To find which of 12 crystals that contain zinc has a minimum optical phonon frequency of 114.00 cm⁻¹ within 3.00 cm⁻¹, I calculated the candidates one by one using GPAW at the PBEsol level.

The table below lists the volume per atom of each candidate, taken from earlier calculations.

```
candidate              volume per atom (Å³)
MgZnSn (half-Heusler)                  21.3
Mg4ZnCdO6 (P2/m)                       10.1
ZnCdTe2 (R3m)                          30.7
ZnAg3 (Cu3Au type)                     16.0
TiZn2 (cubic Laves)                    14.4
Zn2TeS (R3m)                           23.3
Zn4TeS3 (P3m1)                         21.2
Zn4TeSe3 (P-43m)                       23.7
ZnHg2Se3 (I-4m2)                       26.6
Zn3HgSe2S2 (P3m1)                      22.3
ZnCuO2 (P3m1)                          11.6
Zn5HgTe6 (Cm)                          28.7
```

Earlier results for crystals that contain zinc show that those with a larger volume per atom mostly have a lower minimum optical phonon frequency, and I used this to guide the choice.

I began with Zn5HgTe6, which gave 33.36 cm⁻¹.

The value was too low. ZnAg3 has a smaller volume per atom (16.0 Å³) and gave 105.55 cm⁻¹.

From the last two results, a linear estimate pointed to a volume per atom of about 14.5 Å³. Among the remaining candidates, TiZn2 was closest, with 14.4 Å³, and its result was 93.76 cm⁻¹.

The result for TiZn2 moved away from the target, against the rule of thumb, so the volume per atom is not all that counts. As the result was below the target, the next candidate needed a smaller volume per atom. ZnCuO2, with 11.6 Å³, gave 75.53 cm⁻¹.

Contrary to the rule, ZnCuO2 took the value further from the target, which shows that the volume per atom alone does not decide. With the result too low, a smaller volume per atom was called for, and Mg4ZnCdO6 (10.1 Å³) came next, giving 114.04 cm⁻¹.

That places the crystal within the tolerance, and the search among the candidates ended there.